We searched 8 crystals of space group I-42d for a band gap of 1.490 eV within 0.030 eV, calculating one candidate at a time with PBEsol+D3(BJ) in SIESTA 5.4.2. Each candidate's formation energy, from earlier calculations:

| candidate | formation energy (eV/atom) |
|---|---|
| GaCuS2 | −0.724 |
| MgPbP2 | 0.012 |
| GaCuTe2 | −0.072 |
| ZnGeAs2 | −0.041 |
| MgHgTe2 | −0.384 |
| MgGeAs2 | −0.180 |
| MgHgS2 | −0.933 |
| MgSiP2 | −0.369 |

For crystals of space group I-42d, earlier results mostly pair a higher formation energy with a smaller band gap, and this guides the search. For MgPbP2, the first candidate, the result is 0.515 eV. Too low. Next is GaCuS2, with the lower formation energy of −0.724 eV/atom, giving 1.200 eV. Since the value is too low, we pick MgHgS2 with its lower formation energy (−0.933 eV/atom) and obtain 1.480 eV. This lies close enough to the target of 1.490 eV, which makes this crystal the answer.